This page records a search among 10 crystals that contain tin for a maximum zone-centre phonon frequency without LO shift of 484.47 cm⁻¹ (tolerance 20.00 cm⁻¹). Each candidate was calculated individually with PET-OMat-S as implemented in UPET. The table below gives, for each candidate, the volume per atom obtained in earlier calculations.

| candidate | structure | volume per atom (Å³) |
|---|---|---|
| InSnBi | I4mm | 29.5 |
| Si3GeSn2C4 | P3m1 | 14.7 |
| Hf5SnN8 | F-43m | 13.4 |
| Si4GeSn3 | P2 | 26.2 |
| Si3Sn | P-4m2 | 23.8 |
| CoAuSn2 | R3 | 20.2 |
| MnPtSn | half-Heusler | 20.0 |
| La2NiSnO6 | P4/mmm | 13.1 |
| SiSnPbC | Cm | 21.4 |
| Ti2HgSn | Pmmm | 19.1 |

The selection is guided by earlier results for crystals that contain tin: in these, a larger volume per atom mostly goes with a lower maximum zone-centre phonon frequency without LO shift.

Starting with InSnBi, the result is 100.74 cm⁻¹. The next candidate is Si3Sn, selected for its smaller volume per atom of 23.8 Å³, since the previous value was too low. Its result is 445.92 cm⁻¹. Linear estimate from the last two results: a volume per atom of about 23.2 Å³. The closest remaining candidate is SiSnPbC, at 21.4 Å³. It gives 745.52 cm⁻¹. No untried candidate has a volume per atom in the range from 21.4 Å³ to 23.8 Å³, which is where the results so far and the guiding rule place the wanted crystal. The search therefore stops here. The nearest value obtained was 445.92 cm⁻¹, for Si3Sn.